To find an elastic constant C11 of 260.30 GPa, within 10.00 GPa, among 11 crystals of three elements, we calculate the elastic constant C11 of single candidates in turn, with PET-OMat-S in UPET.

The volume per atom of each candidate is known from earlier calculations and is listed below.

```
candidate              volume per atom (Å³)
TiTaIr2 (P4/mmm)                      15.57
Zr2Hf3N5 (I4/mmm)                     11.84
Ni2Cu2Ir (R-3m)                       12.18
LiCuBi (half-Heusler)                 21.42
InB3P4 (P-4m2)                        14.60
MoTeO6 (P4/mmm)                       13.90
Al4Ni3Rh (P4/mmm)                     12.46
ZrHf4C5 (I4/mmm)                      12.63
Fe2CoPd5 (P4/mmm)                     14.11
Al2CuAg2 (R3m)                        15.97
ScIn3O6 (R3)                          12.95
```

To choose the next candidate, we use a trend seen in earlier results for crystals of three elements: where the volume per atom is larger, the elastic constant C11 is mostly lower.

The search opens with ZrHf4C5. Its elastic constant C11 is 446.99 GPa. The value lies above the target. Moving to a larger volume per atom, we calculate Al2CuAg2, whose volume per atom is 15.97 Å³, and get 138.70 GPa. The last two results, joined by a straight line, reach the target at a volume per atom of roughly 14.65 Å³. InB3P4, with 14.60 Å³, is the nearest candidate left, and its result is 205.71 GPa. A linear estimate from the last two results points to a volume per atom of about 13.48 Å³. Of those left, MoTeO6 is nearest at 13.90 Å³. It gives 330.26 GPa. By a straight-line estimate, we want a volume per atom of about 14.29 Å³. The remaining candidate closest to this is Fe2CoPd5, at 14.11 Å³, and it gives 263.00 GPa. The search is finished, since this crystal comes close enough to 260.30 GPa. It took five runs.